## Finding a crystal with a wanted mean nearest-neighbour distance among crystals that contain oxygen

In this example, the question is which of 12 crystals that contain oxygen has a mean nearest-neighbour distance of 1.8016 Å, within 0.0200 Å. We calculate the mean nearest-neighbour distance for one candidate at a time, using PBE in VASP.

To guide the choice, the table below gives the known mean atomic mass for every candidate.

```
candidate,mean atomic mass (u)
GdScO3 (Pmm2),50.0
YAlO3 (Imma),32.8
ZrS2O6 (Pa-3),27.9
SrHfO3 (R3m),62.8
CrMoO6 (P4mm),30.5
FeNiO3 (R32),32.5
ScTi2TaO8 (I-4),37.5
Zn3WPb3Sb2O14 (P321),63.9
ReWO6 (P4/mmm),58.3
MgZnSi2O6 (Pmc2_1),24.2
TiGa2O5 (C2/c),33.4
Li2NbBiO6 (R32),41.2
```

What do earlier results for crystals that contain oxygen tell us? Mostly, a higher mean atomic mass goes together with a larger mean nearest-neighbour distance, and we will let this guide the choice.

As a first try, ZrS2O6 gives 1.6083 Å.

This is too low, so a crystal with a higher mean atomic mass is taken next: Li2NbBiO6, with 41.2 u. It gives 1.9762 Å.

Next, we draw a straight line through the last two results. It meets the target near a mean atomic mass of 34.9 u, so we take TiGa2O5, the closest remaining candidate at 33.4 u, and get 1.9302 Å.

Because the result is too high, we choose CrMoO6, whose mean atomic mass of 30.5 u is lower. Its result is 1.7172 Å.

Using a straight line through the two latest results, the estimate is a mean atomic mass of about 31.6 u. Of the candidates left, FeNiO3 (32.5 u) is closest, and its result is 1.9180 Å.

After five runs, it is time to take stock. The rule behind the search, together with the results we have, places the wanted mean atomic mass between 30.5 u and 32.5 u. No candidate that is still untried lies in that range. Of everything computed, CrMoO6 came nearest, at 1.7172 Å.